### Screening crystals that contain zinc by band gap

The aim was to find which of 14 crystals that contain zinc had a band gap of 1.68 eV, within 0.20 eV. The band gap was calculated for one candidate at a time with HSE06@PBE in GPAW 26.7.0. Before these calculations, the structures were relaxed with PBEsol.

Known values of the mean atomic mass for the candidates were as follows.

```
candidate	mean atomic mass (u)
HfZn4SnO8 (F-43m)	49.05
MgZnS2 (Cm)	38.45
ZnAlInO4 (R3m)	38.74
ZnF2 (Pbcn)	34.46
Zn4CdO5 (Cm)	45.39
Zn2Al2O5 (P6_3/mmc)	29.41
Ca2Zn2S3O (Pmm2)	40.39
Zn3CdSe2S2 (Pm)	66.33
NaZnF3 (cubic perovskite)	29.07
HfZn2SiO6 (R3)	43.33
MgZn3O4 (Pm-3m)	35.56
ZnGa6SiN8 (P-42m)	38.99
ZnSn2F6 (Immm)	46.31
ZnCd7Te8 (P3m1)	117.07
```

Among crystals that contain zinc, a higher mean atomic mass had mostly gone with a smaller band gap in earlier results. The search used this as a guide, within crystals that contain zinc only. The search began with ZnGa6SiN8, which gave 3.13 eV. The result lay above the target. The next candidate, HfZn4SnO8, had a higher mean atomic mass (49.05 u) and gave 2.89 eV. Since the value exceeded the target, Zn3CdSe2S2 was chosen for its higher mean atomic mass of 66.33 u. Its result was 2.40 eV. Above target, so the search moved to a higher mean atomic mass: ZnCd7Te8 (117.07 u) gave 1.46 eV. Search outcome: no match after four runs. Expected mean atomic mass of the wanted crystal, from the data and the search rule: 66.33 u to 117.07 u. Untried candidates in that range: none. Closest result: ZnCd7Te8, 1.46 eV.